At which pressure does the lattice parameter c of Ba2NbInO6 (P4/mmm) come to 8.4525 Å? The tolerance is 0.0100 Å. To answer this, I ran PET-OMat-S calculations in UPET. The calculations can only be done at 0, 3, 6 and 12 GPa.

A first run is made at 6 GPa. It gives 8.3876 Å. So far the result is too low. Since pressure usually shortens the lattice parameters, the next setting should be 0 GPa. The run with 0 GPa gives 8.5400 Å. A straight line through the last two runs reaches the target at about 3.4 GPa. The nearest available setting is 3 GPa. It gives 8.4584 Å. This is within the tolerance. The search is complete.

The next table summarizes the runs. Each row is one run, in the order it was made.

```
pressure (GPa)   c (Å)
6               8.3876
0               8.5400
3               8.4584
```